### A hunt through films with (111) faces for a target electron affinity

Which of 9 films with (111) faces has an electron affinity of 3.62 eV, within 0.20 eV? To find out, we calculate the electron affinity with LDA in GPAW, one candidate at a time.

From previous calculations, the candidates have these values of mean nearest-neighbour distance:

| candidate | crystal structure | film | mean nearest-neighbour distance (Å) |
|---|---|---|---|
| Li3Sb(111) | Cu3Au type | 4.7 Å | 2.781 |
| K2Se(111) | antifluorite | 12.9 Å | 3.217 |
| Cs2SnCl6(111) | Fm-3m | 11.5 Å | 2.666 |
| SnF2(111) | fluorite | 16.7 Å | 2.319 |
| CsLiGeCl6(111) | – | 11 Å, Li at the surface | 2.426 |
| Cs2GeCl6(111) | – | 11 Å, Cs at the surface | 2.555 |
| CsCuGeCl6(111) | – | 11 Å, Cu at the surface | 2.312 |
| K2S(111) | antifluorite | 16.6 Å | 3.106 |
| CsAgGeCl6(111) | – | 11 Å, Ag at the surface | 2.434 |

Past results for films with (111) faces point the way, since a larger mean nearest-neighbour distance in these crystals has mostly come with a smaller electron affinity. The first candidate is CsAgGeCl6(111), with an electron affinity of 6.01 eV. The result is above the target, so we turn to a crystal with a larger mean nearest-neighbour distance, namely Cs2SnCl6(111) (2.666 Å), which gives 4.37 eV. On a straight line through the last two results, the target falls at a mean nearest-neighbour distance of about 2.772 Å. So we try Li3Sb(111), the closest one left at 2.781 Å, and get 4.30 eV. That is too high, so the next pick has a larger mean nearest-neighbour distance: K2S(111), at 3.106 Å. It gives 1.31 eV. Here the search runs out of options. The results and the rule behind the search agree that the mean nearest-neighbour distance should lie between 2.781 Å and 3.106 Å, and no candidate we have not yet tried comes within those bounds. For comparison, Li3Sb(111) got closest, at 4.30 eV.